**Finding the pressure that sets the minimum optical phonon frequency of Al2In (I4/mmm)**

At what pressure does the minimum optical phonon frequency of Al2In (I4/mmm) reach 72.36 cm⁻¹, to within 2.00 cm⁻¹? We answer this with calculations using PET-OMAD-S in UPET 0.3.1. The settings at which a run can be made are 0, 4, 8 and 12 GPa, and none besides.

A first calculation at 0 GPa yields 35.33 cm⁻¹. With the first run made at a limit of the range and its value too low, settings on only one side are left for consideration. 4 GPa is selected next. The result is 60.02 cm⁻¹.

Since the last step helped without reaching the target, we carry on to 12 GPa and find 81.41 cm⁻¹. A straight line through the last two runs reaches the target at about 8.6 GPa. The nearest available setting is 8 GPa, which gives 72.34 cm⁻¹. This is within the tolerance, so the search stops here.